## Selecting one of the crystals of three elements by its longitudinal speed of sound

The search covers 12 crystals of three elements. The goal is a longitudinal speed of sound of 3.6 km/s, within 0.2 km/s. Each candidate is calculated in turn with PET-OMAD-S in UPET 0.3.1.

The candidates and their known mean atomic mass are as follows:

\begin{tabular}{lr}
\hline
candidate & mean atomic mass (u) \\
\hline
Si2Ge3Pb (Pmn2\_1) & 80 \\
MgGeP2 (I-42d) & 40 \\
Al5AsP4 (Cm) & 33 \\
Si2SnN4 (P2\_1/m) & 33 \\
CaWO4 (I4\_1/a) & 48 \\
BaPdAs (P-6m2) & 106 \\
Na4Br3Cl (Pm-3m) & 46 \\
NbV2Si6 (C222) & 40 \\
Ga4As3P (P-43m) & 67 \\
La4PN3 (Pm-3m) & 79 \\
Nb2PbO6 (P-31m) & 54 \\
Rb4Br3F (Pm-3m) & 75 \\
\hline
\end{tabular}

The candidates are crystals of three elements. In earlier results for such crystals, a higher mean atomic mass mostly went with a lower longitudinal speed of sound. This rule guides the search.

First comes NbV2Si6, with a longitudinal speed of sound of 8.2 km/s.

Since this exceeds the target, the search moves to a higher mean atomic mass. BaPdAs has 106 u and gives 3.5 km/s.

This is the crystal that was sought. The search ends.